# Finding the share of Ba replaced by Sr that gives BaTiO3 (cubic perovskite) the wanted volume per atom

At which share of Ba replaced by Sr does the volume per atom of BaTiO3 (cubic perovskite) reach 12.8 Å³, within 0.1 Å³? We answer this with r2SCAN calculations in VASP. We can run calculations at 0, 33.3, 66.7 and 100 %, and at no other settings.

At 33.3 %, the starting point, the result is 12.5 Å³. The result lies below the target. To learn which way to go, we add a run at 66.7 %, which gives 12.3 Å³. The result went in the wrong direction. A run at 0 %, on the other side, gives 12.8 Å³. Since this lies within the tolerance, no further runs are needed.